To find the strain along [0001] under uniaxial stress that gives Bi2TeSe2 (R-3m) an extinction coefficient at 589 nm of 3.92 (within 0.02), I ran Elk with LDA at several settings. Before these runs, the structures were relaxed with a different method, HSE06+D3. We can only run it at 0, +1.2, +2.4 and +3.6 %.

The first run, at +3.6 %, gave 3.63. My first run was at an end of the range. The value came out too low. That leaves settings on one side only, so I moved to +2.4 %. It gives 3.75. From the last two runs, a linear estimate gives roughly +0.7 %. So I ran +1.2 %, the nearest setting. That gave 3.91. This lies within the tolerance of the target. The search took three runs.